Finding the biaxial strain in the (0001) plane that gives ZnCdO2 (R3m) a set strain normal to the plane

The task was to find the biaxial strain in the (0001) plane that brought the strain normal to the plane of ZnCdO2 (R3m) to 0.4 %, within 0.1 %. Calculations were done with PET-OMat-S in UPET 0.3.1. The search was limited to the settings for which runs were possible, namely -1, -0.5, +0.5 and +1 %.

At +1 %, the first result was −0.8 %. +0.5 % came next and gave −0.4 %. It was chosen because the value had been too low and a crystal that is stretched in a plane usually gets thinner across it. From a straight line through the last two points, the target lay at about −0.50 %. The run at −0.5 %, the nearest setting, gave 0.4 %. The run at −0.5 % gave 0.4 %, which met the target of 0.4 %, after three runs.